### Finding the biaxial strain in the (010) plane that gives Cs3Rb2KBr3Cl3 (Cmm2) a chosen band gap

For Cs3Rb2KBr3Cl3 (Cmm2), the task is to find the biaxial strain in the (010) plane at which the band gap equals 4.24 eV to within 0.01 eV. The runs below are PBE calculations done in VASP. You may choose only among 0, +1.2, +2.4 and +3.6 %, since no other settings can be run.

We start at +1.2 %. This gives 4.16 eV. The value is below the target. With only one run, the direction is not yet known, so we try 0 % next, which gives 4.23 eV. This meets the tolerance, and the search finishes.